We screen 11 crystals of space group P4/nmm for a Young's modulus of 89.5 GPa, with a tolerance of 9.0 GPa. Each calculation uses PBEsol in the unnamed code and treats a single candidate.

Known values of the mean nearest-neighbour distance, from earlier calculations, are listed for each candidate in the table.

| candidate | mean nearest-neighbour distance (Å) |
|---|---|
| TiS | 2.44 |
| ZrNiGe2 | 2.55 |
| NaZnAs | 2.73 |
| TiWN | 2.13 |
| Ta2Ni3 | 2.57 |
| NbWC | 2.09 |
| TaRuGe | 2.60 |
| NaMgP | 2.69 |
| ThCu2Ge2 | 2.56 |
| YMnAl | 2.67 |
| ThSbTe | 3.18 |

In earlier results for crystals of space group P4/nmm, a larger mean nearest-neighbour distance usually accompanies a lower Young's modulus. Candidates are chosen with this in mind.

TiS is calculated first. The result is 133.9 GPa. This exceeds the target. The next candidate has a larger mean nearest-neighbour distance. We choose ThCu2Ge2, with 2.56 Å, which yields 142.3 GPa. The result for ThCu2Ge2 moved away from the target, against the rule of thumb. The mean nearest-neighbour distance is therefore not the only factor. The search continues. Since the value is above the target, we try NaMgP, with a larger mean nearest-neighbour distance of 2.69 Å. This gives 58.2 GPa. We draw a straight line through the last two results. It places the target near a mean nearest-neighbour distance of 2.64 Å. The nearest remaining candidate, YMnAl at 2.67 Å, gives 85.4 GPa. YMnAl gives 85.4 GPa. This satisfies the target of 89.5 GPa.